Screening crystals that contain germanium by effective electron mass

This part of the data set looks for a crystal among 15 crystals that contain germanium whose effective electron mass is 0.491 mₑ, to within 0.030 mₑ. Candidates are calculated one after the other with PBEsol in VASP 6.6.1. The calculations start from crystal structures that had previously been relaxed with PBE. Values of the minimum direct gap for all candidates, taken from earlier calculations, appear in the following table.

| candidate | structure | minimum direct gap (eV) |
|---|---|---|
| Zn2SiGeN4 | Pc | 2.41 |
| MgGeN2 | P2_1/c | 2.20 |
| SiGeN2O | P2_1 | 3.58 |
| SiGeO4 | Cm | 4.29 |
| MgZnGe2O6 | R3 | 2.76 |
| ZrTi2GeO8 | P2 | 2.62 |
| Ge2SnN4 | P2_1/m | 0.87 |
| ZrTi2GeO8 | Imm2 | 1.40 |
| Ge5SnN8 | Pm | 1.28 |
| Zr2GeO6 | C222 | 4.63 |
| Ge5SnN8 | I-4 | 1.08 |
| Si2GeSnO8 | Cmmm | 2.15 |
| GeC2O6 | C2 | 4.44 |
| Zr3GeO8 | P-4m2 | 0.96 |
| HfGeSn2O8 | Imm2 | 1.38 |

Earlier results for crystals that contain germanium show that those with a larger minimum direct gap mostly have a larger effective electron mass, and this guided the choice of candidates.

1. The first candidate is MgZnGe2O6, which gives 0.261 mₑ.
2. That result is too low, so the next candidate is a crystal with a larger minimum direct gap: SiGeN2O, whose minimum direct gap is 3.58 eV. It gives 0.418 mₑ.
3. A straight line through the last two results puts the target at a minimum direct gap of about 3.96 eV. Of the candidates left, SiGeO4 comes closest, with 4.29 eV, and gives 0.654 mₑ.

The search ended after three runs without a match. Taken together, the results so far and the rule that guided the search point to a crystal with a minimum direct gap between 3.58 eV and 4.29 eV, but none of the untried candidates falls in that range. The closest result was that of SiGeN2O, at 0.418 mₑ.